Which pressure gives TaAlGe2O6 (Fm-3m) a mean nearest-neighbour distance of 2.044 Å within 0.002 Å? Runs with PBE in SIESTA 5.4.2 answer this. Runs are possible only at 0, 2, 4, 6 and 8 GPa.

At 4 GPa: 2.053 Å.

Current value: too high. Because pressure usually brings the atoms closer together, the search moves to 6 GPa and obtains 2.045 Å. The search is complete after two runs, as this result lies within tolerance.